Using rev-vdW-DF2 in VASP, we look for a crystal with a transverse speed of sound of 2.17 km/s, within 0.20 km/s, among 15 crystals of two elements. The candidates are calculated one by one. We start from the volume per atom of each candidate, which earlier calculations provide. The values are collected below.

| candidate | structure | volume per atom (Å³) |
|---|---|---|
| BP | wurtzite | 11.69 |
| PbTe | rock salt | 34.57 |
| WO3 | ReO3 type | 13.98 |
| SiC | P6_3mc | 10.45 |
| AsN | Cmc2_1 | 14.86 |
| CdTe | wurtzite | 35.41 |
| MnPt3 | Cu3Au type | 14.87 |
| PtRu3 | Cu3Au type | 13.94 |
| TiSe2 | Pa-3 | 20.81 |
| AlN | wurtzite | 10.54 |
| GeS | rock salt | 19.80 |
| CdSe | wurtzite | 29.14 |
| PbS | NiAs type | 26.79 |
| CdSe | zinc blende | 29.12 |
| SiSe2 | I-42d | 25.62 |

For crystals of two elements, a larger volume per atom mostly goes with a lower transverse speed of sound, according to earlier results. This helps us decide which candidate to try.

Our first run is for BP, which gives 7.41 km/s.

Too high. Next is PbTe, whose volume per atom is larger, at 34.57 Å³. Its result is 1.78 km/s.

We need a higher result, which points to a smaller volume per atom. CdSe (wurtzite), with 29.14 Å³, gives 1.56 km/s.

The result for CdSe (wurtzite) is further off, although the rule of thumb said otherwise. This shows that the volume per atom does not tell the whole story. We go on. We need a higher result, which points to a smaller volume per atom. PbS, with 26.79 Å³, gives 1.87 km/s.

A straight line through the last two results puts the target at a volume per atom of about 24.52 Å³. Of the remaining candidates, SiSe2 (25.62 Å³) comes nearest, and it gives 2.02 km/s.

This lies within the tolerance of the target, so we have found our crystal.